## The lattice parameter a of In4AsN3 (Cm) as a function of share of In replaced by Ga

At which share of In replaced by Ga does the lattice parameter a of In4AsN3 (Cm) reach 13.722 Å, within 0.040 Å? I answer this question with calculations using PET-OMAD-S in UPET. The available data are limited to the settings 0, 25, 50 and 100 %.

At 0 %, the starting point, the result is 13.832 Å. I began at one end of the range of settings, and the result there was too high. All remaining candidates lie on the opposite side, so the second run uses 50 %. It gives 13.600 Å. From the last two runs, a linear estimate puts the target at roughly 24 %. At 25 %, the nearest available setting, the result is 13.728 Å. With this result inside the tolerance, no further runs are needed. The search took three runs.

Every run mentioned above is listed in the next table, in the sequence in which I carried them out.

```
share replaced (%),a (Å)
0,13.832
50,13.600
25,13.728
```